**Selection of crystals that contain aluminium by formation energy**

Which of 11 crystals that contain aluminium has a formation energy of -0.22 eV/atom, within a tolerance of 0.03 eV/atom? To answer this, the formation energy is computed for each candidate in turn with PBEsol in Quantum ESPRESSO. For all candidates, the mean atomic mass is available beforehand and appears in the table that follows.

| candidate | structure | mean atomic mass (u) |
|---|---|---|
| YAlCu | P-62m | 59.81 |
| NbAl2WN4 | P3m1 | 48.34 |
| Al4GaSb4P | R3m | 69.57 |
| AlGaInP3 | P3m1 | 50.74 |
| Al4InAs3P2 | R3m | 50.95 |
| YAlGaN3 | Amm2 | 37.94 |
| Al8SiCS2N4 | Amm2 | 23.51 |
| AlGaSbP | P222_1 | 62.36 |
| Sc6AlN7 | R-3m | 28.20 |
| Al4GaSb2AsP2 | C2 | 55.80 |
| Al3GaSb2As2 | R3m | 68.00 |

The choice of candidates rests on earlier findings for crystals that contain aluminium, according to which their mean atomic masses and formation energies mostly increase together.

The first calculation concerns YAlCu and yields a formation energy of -0.48 eV/atom. The value lies below the target. The next candidate is therefore Al4GaSb4P, with a higher mean atomic mass of 69.57 u, and its calculation yields -0.16 eV/atom. A linear estimate based on the last two calculations gives a mean atomic mass of approximately 67.74 u. The search continues with Al3GaSb2As2, whose mean atomic mass of 68.00 u is the nearest available, and obtains -0.22 eV/atom. Accordingly, this is the crystal sought, and no further candidates need to be examined.